## Zr2WMo3N6 (P3m1): finding the biaxial strain in the (11-20) plane that gives a chosen strain normal to the plane

Which biaxial strain in the (11-20) plane brings the strain normal to the plane of Zr2WMo3N6 (P3m1) to -0.7 %, within 0.2 %? Calculations with r2SCAN, carried out in VASP, settle this. The settings open to calculation are -2, -1, +1 and +2 %.

Starting at -2 %, we obtain 1.6 %. The current value is too high. Since a crystal that is stretched in a plane usually gets thinner across it, the setting should move accordingly. The next run uses -1 %. Its value is 0.8 %. The last two runs define a straight line. It meets the target at roughly +0.9 %, so the next run is at +1 %. The value is -0.7 %. This value is close enough to the target of -0.7 %. No further run is needed.